At which pressure does Al3Ga3WO12 (R3) reach a volume per atom of 9.856 Å³, within 0.020 Å³? I worked this out with PBE calculations in CP2K. For the setting itself, the options are limited to 0, 3, 6 and 9 GPa.

Starting at 9 GPa, the calculation gave 9.464 Å³. With the current value too low, and given that pressure lowers the volume per atom, the sensible next step was 3 GPa. It produced 9.719 Å³. The last two runs, joined by a straight line, point to roughly -0.2 GPa. I used 0 GPa, the closest available, and it gave 9.861 Å³. This lands close enough to the target of 9.856 Å³, and the search ended after three runs.